### Screening films with (11-20) faces for a target ionisation energy

Calculations with LDA in SIESTA, done for one candidate at a time, are used to find which of 14 films with (11-20) faces has an ionisation energy of 6.812 eV, within 0.070 eV. Structural relaxation preceded the calculations and was done with PBEsol. For each candidate, earlier calculations provide the band gap:

| candidate | crystal structure | film | band gap (eV) |
|---|---|---|---|
| ZnCdSeS(11-20) | P3m1 | 6.0 Å | 2.229 |
| TaNbAg2O6(11-20) | R-3 | 10.9 Å | 1.712 |
| Zn2Cd3Se2S3(11-20) | R3m | 8.1 Å | 1.874 |
| Ge(11-20) | P6_3/mmc | 6.0 Å, H-capped | 1.994 |
| CaAlAs(11-20) | P3m1 | 5.9 Å | 0.287 |
| GaAlP2(11-20) | P3m1 | 5.8 Å | 1.057 |
| Ga3In2Sb5(11-20) | R3m | 8.9 Å | 0.648 |
| ScGaO3(11-20) | R3c | 5.2 Å | 2.884 |
| Al2AsP(11-20) | R3m | 17.8 Å | 0.918 |
| Ge3Sn(11-20) | R3m | 8.3 Å, H-capped | 0.761 |
| ScGa2InN4(11-20) | P3m1 | 6.7 Å | 1.565 |
| AlGa2In2P5(11-20) | R3m | 4.0 Å | 1.867 |
| SiGe(11-20) | wurtzite | 7.8 Å, H-capped | 1.660 |
| Pb5SeS4(11-20) | R-3m | 4.2 Å | 1.619 |

For films with (11-20) faces, earlier results point to a trend: a larger band gap mostly comes with a higher ionisation energy. The choice of candidates follows it. A first calculation, for ZnCdSeS(11-20), yields an ionisation energy of 6.042 eV. This is too low, so a crystal with a larger band gap comes next: ScGaO3(11-20), whose band gap is 2.884 eV. It gives 6.775 eV. The target of 6.812 eV is met within the tolerance by this crystal, and no further candidates are needed.